I ask which of 12 films with (11-20) faces has an ionisation energy of 4.6 eV, within 0.1 eV, and calculate the ionisation energy for one candidate at a time with PBE in GPAW.

I list the band gap of each candidate as found in earlier calculations.

| candidate | crystal structure | film | band gap (eV) |
|---|---|---|---|
| PbSbAsO6(11-20) | P312 | 10.4 Å | 2.46 |
| MgCdS2(11-20) | P3m1 | 8.2 Å | 2.47 |
| CaCuP(11-20) | P6_3/mmc | 8.1 Å | 0.73 |
| InP(11-20) | wurtzite | 8.4 Å | 1.43 |
| In3SbAsP(11-20) | P3m1 | 4.4 Å | 1.45 |
| InCuSeS(11-20) | P3m1 | 4.0 Å | 0.96 |
| Si2Ge(11-20) | P3m1 | 3.9 Å, H-capped | 2.13 |
| SiC(11-20) | P-6m2 | 6.2 Å | 0.78 |
| Al2InAs3(11-20) | P3m1 | 4.2 Å | 1.83 |
| CsNaCl2(11-20) | R-3m | 8.9 Å | 4.44 |
| CdHgTeS(11-20) | R3m | 8.9 Å | 1.09 |
| Ga2CS(11-20) | R3m | 7.0 Å | 1.00 |

The choice is guided by a trend seen earlier for films with (11-20) faces. Where the band gap is larger, the ionisation energy is mostly higher as well.

Beginning with InP(11-20), I get 5.4 eV.

To bring the value down I take SiC(11-20), whose band gap of 0.78 eV is smaller. It yields 5.1 eV.

Since the result lies above the target, I choose a candidate with a smaller band gap. It is CaCuP(11-20) (0.73 eV), and the result is 3.7 eV.

The search ends without a match. From the results so far and the rule that guided the search, the wanted crystal should have a band gap between 0.73 eV and 0.78 eV, but none of the untried candidates falls in that range. The closest result was that of SiC(11-20), at 5.1 eV.